We look for the biaxial strain in the (001) plane that brings the density of ZrHfNb2N4 (P2/m) to 9.213 g/cm³, allowing a tolerance of 0.010 g/cm³. The calculations use PET-OMat-S in UPET. Since calculations could be done at -1.6, -0.8, 0, +0.8 and +1.6 % only, the question must be answered among these values.

The search opens with a run at 0 %, which gives 9.274 g/cm³.

+0.8 % is the next choice: the value is too high, and stretching a crystal usually lowers its density. It yields 9.220 g/cm³.

This lies within the tolerance, so 9.213 g/cm³ counts as reached after two runs in total.